Sought: the pressure that gives NaBr (rock salt) an elastic constant C12 of 15.69 GPa, within 0.40 GPa. All runs were made with PBEsol in Quantum ESPRESSO. No settings other than 0, 2, 4 and 6 GPa were considered in the calculations.

A first run is made at 0 GPa. It gives 9.45 GPa.

The extreme setting used first gave too low a value. Consequently, only the settings on one side were left to be tried, and the run with 2 GPa followed, yielding 12.55 GPa.

A straight line through the last two runs reaches the target at about 4.0 GPa. The nearest available setting is 4 GPa, which gives 15.42 GPa.

The deviation from the target is within the tolerance. The search was therefore closed.